We search among 11 crystals that contain silicon for a crystal with an effective hole mass of 0.78 mₑ, within 0.07 mₑ. We calculate the effective hole mass for one candidate at a time with PBE in the unnamed plane-wave code. The following table collects the band gap of each candidate as obtained in earlier calculations.

| candidate | band gap (eV) |
|---|---|
| SiGe2Sn3N8 (Cm) | 0.44 |
| Lu2Si3N4O3 (P-42_1m) | 2.61 |
| Si9Ge5 (R3m) | 0.41 |
| Si7SnC8 (R3m) | 0.40 |
| SiGeSn4C4 (I-4) | 0.77 |
| Na4SiGeS6 (Cm) | 2.31 |
| Cs3La3Si2Br4 (Cc) | 0.70 |
| Si5GeN8 (Pm) | 3.90 |
| LiSiNO (Pca2_1) | 5.30 |
| HfSi5N8 (Pm) | 2.87 |
| Ag2SiO3 (Cmcm) | 1.03 |

Among crystals that contain silicon, earlier results indicate that the band gap and the effective hole mass mostly rise together, with a larger band gap pointing to a larger effective hole mass. This guides the search.

1. The first candidate is Si9Ge5, whose effective hole mass comes out at 0.16 mₑ.
2. The value falls short of the target. We therefore choose Na4SiGeS6, whose band gap is larger at 2.31 eV, and obtain 1.59 mₑ.
3. From a straight line through the two most recent results, the target corresponds to a band gap of about 1.23 eV. The closest remaining crystal is Ag2SiO3 (1.03 eV), with a result of 1.16 mₑ.
4. To bring the value down, we move to SiGe2Sn3N8, which has a smaller band gap (0.44 eV). Its result is 0.79 mₑ.

This crystal fulfils the criterion, which concludes the search.